## Crystals with the cubic perovskite structure: crystal with a given effective electron mass

Task: among 14 crystals with the cubic perovskite structure, find one with an effective electron mass of 0.557 mₑ (tolerance 0.020 mₑ). Method: PBEsol, in VASP, one candidate per run.

The table lists the band gap of each candidate as obtained in earlier calculations.

```
candidate	band gap (eV)
MgTiO3	1.7
BaZrO3	3.2
CsSrCl3	5.0
NaMnF3	1.0
TlPbI3	1.1
CsCdBr3	0.7
SrHfO3	3.7
KCaF3	6.2
CaSiO3	3.9
CaSnO3	1.7
CsSrF3	6.3
KPbBr3	1.4
KBaF3	4.4
NaCdCl3	1.7
```

Among crystals with the cubic perovskite structure, a larger band gap has mostly gone with a larger effective electron mass in earlier results. The choice of candidate follows this trend.

1. The first candidate is MgTiO3. Its effective electron mass: 0.311 mₑ.
2. Too low. Next candidate, larger in band gap: KBaF3 (4.4 eV), with 0.467 mₑ.
3. A straight line through the last two results puts the target at a band gap of about 6.0 eV. Nearest among those left: KCaF3 (6.2 eV), which gives 0.557 mₑ.

The result matches the target 0.557 mₑ, so this is the crystal looked for. The search stops after three runs.